# Search among crystals of three elements for a target mean nearest-neighbour distance

The search covers 9 crystals of three elements. Mean nearest-neighbour distance is calculated successively with MACE-MPA-0 in MACE 0.3.16 until a value within 0.0400 Å of 1.7629 Å is found.

The following table lists the known mean atomic mass of each candidate.

```
candidate	structure	mean atomic mass (u)
Cs2BrCl	P4/mmm	95
CoCu2Se3	P-6m2	70
TiGeO4	P6_3mc	31
TiAlCu2	P4/mmm	50
ZrHf2Se6	Immm	102
Ag12Sn3Sb	Pmm2	111
Hg2SeS	Pmmn	128
MgZn3O4	Cm	36
Mn3CdTe4	P-3m1	98
```

Earlier results for crystals of three elements show that those with a higher mean atomic mass mostly have a larger mean nearest-neighbour distance. This guides the choice of candidates.

The first candidate is Cs2BrCl. Its mean nearest-neighbour distance is 3.6965 Å. This is too high, so a crystal with a lower mean atomic mass is next: TiGeO4, with 31 u. It gives 1.7578 Å. This crystal is the one that was looked for.